The question addressed here is at which biaxial strain in the (0001) plane the mean nearest-neighbour distance of ZrHf3WMoN6 (R3) reaches 2.240 Å, within 0.001 Å. It is answered by r2SCAN calculations in the unnamed plane-wave code. The available runs are restricted to -1.2, 0, +1.2 and +2.4 %, and no intermediate settings can be computed.

The initial run is made at 0 % and yields 2.230 Å. The current value is too low. It is known that stretching a crystal usually moves its atoms apart. The search therefore moves to +1.2 %, which yields 2.240 Å. With this result inside the tolerance, the search ends.